Locating the biaxial strain in the (0001) plane at which Ni3Pd3Si2Ge (P-6) reaches a target density

This section determines the biaxial strain in the (0001) plane that gives Ni3Pd3Si2Ge (P-6) a density of 9.143 g/cm³, within 0.007 g/cm³, from PBEsol calculations in VASP 6.6.1. The available settings are limited to -3, -2, -1 and 0 %.

A first run at -3 % gives a value of 9.284 g/cm³.

The current value is too high. Since stretching a crystal usually lowers its density, the next run uses -1 % and gives 9.175 g/cm³.

The last two runs define a straight line that meets the target at about -0.4 %. We therefore calculate at 0 %, the nearest option, which gives 9.139 g/cm³.

At 0 %, the value of 9.139 g/cm³ lies within the tolerance, so the search stops here after three runs.